## Identifying a crystal among crystals that contain lithium with a required density

The aim is to find, among 11 crystals that contain lithium, a crystal whose density is 5.082 g/cm³ to within 0.200 g/cm³. Candidates are calculated one after another using PBE in GPAW.

The candidates and their mean atomic mass, which is already known, are given below.

| candidate | structure | mean atomic mass (u) |
|---|---|---|
| LiMgAuPd | F-43m | 83.7 |
| Li4SiGeSe6 | Cm | 50.2 |
| NaLi2ZrCuSe4 | P-42m | 56.4 |
| LiCu2 | CdI2 type | 44.7 |
| LiCu3Sn2 | P-3m1 | 72.5 |
| Li2PdI6 | I4/mmm | 98.0 |
| Li2ZnSnSe4 | I-4 | 64.2 |
| LiGa2Pt | Heusler | 85.4 |
| Ba3Na2SrLi2H12 | P-4m2 | 28.6 |
| Li4Mg8Ga3Ag | Pm-3m | 33.7 |
| Li9Al4 | P-1 | 13.1 |

Among crystals that contain lithium, a higher mean atomic mass has in earlier results mostly gone together with a higher density. The search makes use of this tendency.

For the first candidate, NaLi2ZrCuSe4, the density comes out as 3.487 g/cm³. The last value being too low, LiCu3Sn2 follows, with a higher mean atomic mass of 72.5 u. It returns 6.458 g/cm³. A straight line through the last two results puts the target at a mean atomic mass of about 65.0 u. Of the remaining candidates, Li2ZnSnSe4 comes closest (64.2 u), and it gives 4.179 g/cm³. For the target of 5.082 g/cm³, the mean atomic mass should lie between 64.2 u and 72.5 u, according to the results obtained and the rule applied throughout the search. No untried candidate falls within that window, and the search therefore ends here without a result. The closest value, 4.179 g/cm³, was found for Li2ZnSnSe4.